The volume per atom of AlRuBi2O6 (R-3) depends on the biaxial strain in the (0001) plane. Runs with r2SCAN in VASP 6.6.1 are used to find where it comes to 11.753 Å³, within 0.010 Å³. Runs can only be done at 0, +0.5, +1 and +1.5 %. Nothing in between is available.

A first run at 0 % gives a value of 11.674 Å³.

So far the result is too low. It is known that stretching a crystal usually gives it more volume. This points to +1 % as the next setting, and it gives 11.831 Å³.

A straight line through the two latest runs crosses the target at about +0.50 %. The run at +0.5 %, nearest to this, gives 11.753 Å³.

This meets the tolerance, which ends the search after three runs.